For InAs (zinc blende), the aim was to find the biaxial strain in the (001) plane at which the volume per atom reaches 28.034 Å³, to within 0.020 Å³. The calculations were made with GFN1-xTB in tblite 0.8.0. The calculations can only be carried out at -2.4, -1.6, -0.8 and 0 %, so the answer is limited to these settings.

The first run, at 0 %, gave 28.155 Å³. With the result too high, I relied on the fact that stretching a crystal usually gives it more volume. That points towards -0.8 %, which gave 28.027 Å³.

As this is within the tolerance, no further runs were needed. The search took two runs in total. An interpolation between the runs puts the setting for exactly 28.034 Å³ at about -0.756 %.